A linear thermal expansion coefficient at 300 K of 11.7 ×10⁻⁶/K, to within 0.2 ×10⁻⁶/K, is sought among 9 crystals that contain yttrium. One candidate at a time is calculated with PET-OMAD-S in UPET. In the following table, the bulk modulus known from earlier calculations is shown for each candidate.

```
candidate  structure  bulk modulus (GPa)
Y2CuIr        P4/mmm               103.3
YScTa2O8          P2               124.2
Y3Cu2Au        P-3m1                78.8
YSc2N3        I4/mmm               182.5
YGe             Cmcm                80.5
K3LaY2Te6       C2/m                27.6
YRu3B2        P6/mmm               225.9
Lu2YB6          R-3m               205.6
YBi        rock salt                58.0
```

For crystals that contain yttrium, a smaller linear thermal expansion coefficient at 300 K has mostly been found together with a higher bulk modulus in earlier results, and candidates are chosen on this basis. The first candidate is Y3Cu2Au, and its linear thermal expansion coefficient at 300 K comes out as 13.4 ×10⁻⁶/K. As the value lies above the target, Y2CuIr is selected, having a higher bulk modulus of 103.3 GPa. It gives 11.6 ×10⁻⁶/K. This crystal is accordingly taken as the one that was looked for, and no further crystals are examined.